We asked at which strain along [110] under uniaxial stress the volume per atom of ErZn (CsCl type) reaches 22.10 Å³, to within 0.02 Å³, and answered this with PET-OMat-S calculations in UPET. The setting can take only the values -2, -1, 0, +1 and +2 %, and no other values were available for the calculations.

At -1 %, the first calculation yields 21.99 Å³. At this point the value is too low. It is known that stretching a crystal usually gives it more volume. Following this, we chose +1 %, which gives 22.20 Å³. Fitting a straight line to the last two points gives an estimate of about 0.0 %. The next run is at the nearest available setting, 0 %, and gives 22.10 Å³. That result lies within the tolerance, so the search stops after three runs.